The pressure is sought at which CaCN2 (R-3m) has a volume per atom of 12.9 Å³ within 0.1 Å³. Each run is a PBEsol calculation in Quantum ESPRESSO 7.5. Calculations are available only at 0, 5, 10 and 20 GPa.

The search begins at 0 GPa, giving 14.2 Å³. Because pressure lowers the volume per atom, a value that is too high calls for a move to 5 GPa. That setting gives 13.4 Å³. A straight line through the last two runs reaches the target at about 8.1 GPa. The nearest available setting, 10 GPa, gives 12.7 Å³. The search ends without a match. Settings 5 GPa and 10 GPa are neighbours whose results bracket 12.9 Å³, yet both fall outside the tolerance. Closest is 10 GPa, at 12.7 Å³, and a straight line between the two results meets the target near 8.6 GPa.